# Density of HfOs2 (P6_3/mmc) as a function of strain along [11-20] under uniaxial stress

Question: at which strain along [11-20] under uniaxial stress does the density of HfOs2 (P6_3/mmc) reach 18.465 g/cm³, within 0.009 g/cm³? We answer this with PBE calculations in the unnamed plane-wave code. Runs can be done at -0.75, 0, +0.75 and +1.5 % and nowhere else. Any answer has to come from one of these settings.

We start at 0 %. The result is 18.436 g/cm³. So far the result is too low. From physics, stretching a crystal usually lowers its density. The next setting is chosen on the side this points to. −0.75 % gives 18.483 g/cm³. −0.75 % and 0 % are neighbours among the available settings. Their results bracket the target of 18.465 g/cm³. Neither result is close enough. The better of the two is −0.75 %, which gives 18.483 g/cm³. On a straight line between them, the target would sit at about −0.46 %.